The volume per atom of Mg7Zn (P-6m2) is calculated at several values of strain along [1-100] under uniaxial stress with HSE06 in the unnamed code, until it reaches 21.54 Å³ to within 0.01 Å³. Results can only be obtained for -1, -0.5, 0, +0.5 and +1 %.

The initial calculation, at 0 %, returns 21.60 Å³. At this stage the result is too high. It is known that stretching a crystal usually gives it more volume, so the search moved to -0.5 %, which gave 21.55 Å³. This meets the target within the tolerance, so the search is complete after two runs.